Search among films with (110) faces for a target ionisation energy

This search looked among 12 films with (110) faces for one with an ionisation energy of 6.26 eV, within 0.20 eV. Candidates were calculated one after another using HSE06@PBE in GPAW 26.7.0. Before these calculations, all structures were relaxed with r2SCAN.

For each candidate, the band gap from earlier calculations is given here.

```
candidate      crystal structure             film  band gap (eV)
SiO2(110)                 rutile            8.9 Å          5.678
LiGaSe2(110)               I-42d            6.2 Å          3.331
CdSe(110)            zinc blende           10.9 Å          1.951
SiC(110)             zinc blende  6.2 Å, H-capped          3.459
SiGe(110)            zinc blende  9.9 Å, H-capped          1.741
Cs2PtBr6(110)              Fm-3m           11.3 Å          2.389
ZnSiP2(110)                I-42d            3.8 Å          2.295
AlSb(110)            zinc blende           10.9 Å          1.154
LiMgAs(110)         half-Heusler            4.4 Å          2.267
BSbO4(110)              I4_1/amd            4.4 Å          3.243
Nb2O5(110)                  C2/m            7.3 Å          4.593
GaAs(110)            zinc blende           12.1 Å          1.529
```

Candidates were chosen using a trend seen in earlier results for films with (110) faces, where a larger band gap mostly came with a higher ionisation energy.

The search started from LiMgAs(110), which gave 4.94 eV.

To raise the value, a larger band gap was needed. LiGaSe2(110), with a band gap of 3.331 eV, came next and gave 6.53 eV.

A straight line through the last two results put the target at a band gap of about 3.150 eV. Of the crystals left, BSbO4(110) came nearest (3.243 eV), and it gave 9.39 eV.

Contrary to the rule of thumb, BSbO4(110) took the value further from the target. The band gap alone did not decide the outcome, and the search went on. To bring the value down, a smaller band gap was needed. ZnSiP2(110), with a band gap of 2.295 eV, came next and gave 6.34 eV.

This was the crystal that had been looked for, and the search ended after four runs.